### Al2Cu (I4/mcm): finding the biaxial strain in the (001) plane that gives a chosen volume per atom

Using PBEsol in VASP 6.6.1, I searched for the biaxial strain in the (001) plane that brings the volume per atom of Al2Cu (I4/mcm) to 15.091 Å³, within 0.030 Å³. Runs can be done at 0, +1, +2 and +3 % and at no other setting.

The search began at +2 %, with a result of 14.873 Å³. The current value is too low. Stretching a crystal usually gives it more volume, so I chose +3 % as the next setting. It gave 15.099 Å³. Since this lies within the tolerance, no further runs were needed. The search took two runs in total.